Among 14 crystals that contain vanadium, we want one whose elastic constant C11 comes to 162 GPa, within 10 GPa. The calculations use MACE-MPA-0 in MACE, one candidate at a time. Each candidate's volume per atom is known from earlier calculations, as shown in this table:

| candidate | volume per atom (Å³) |
|---|---|
| VAgS3 (R3c) | 18.72 |
| Zr2VMoN4 (P4mm) | 11.23 |
| Ta5V5N12 (P321) | 10.25 |
| ZrTiVN3 (P3m1) | 10.12 |
| ZrHf2VN4 (P3m1) | 11.11 |
| V3Zn8Pd (P4/mmm) | 14.30 |
| TiVO4 (I-4m2) | 11.62 |
| HfV2Co2 (I4/mmm) | 14.36 |
| VCrCN (P4/mmm) | 8.45 |
| V4ZnPbC2 (P-6m2) | 13.21 |
| HfVO4 (R-3m) | 10.09 |
| ZrVC2 (P4/mmm) | 11.15 |
| TaVCN (P3m1) | 10.23 |
| VCrMo2N4 (P-3m1) | 9.37 |

Earlier results for crystals that contain vanadium show that those with a larger volume per atom mostly have a lower elastic constant C11. We use this to guide our choice. For VCrCN, the first one we try, the elastic constant C11 is 479 GPa. We are above the target, which points to a larger volume per atom. The next candidate is V3Zn8Pd, with a volume per atom of 14.30 Å³, and it gives 163 GPa. This is close enough to 162 GPa: V3Zn8Pd gives 163 GPa. In total, we made two runs.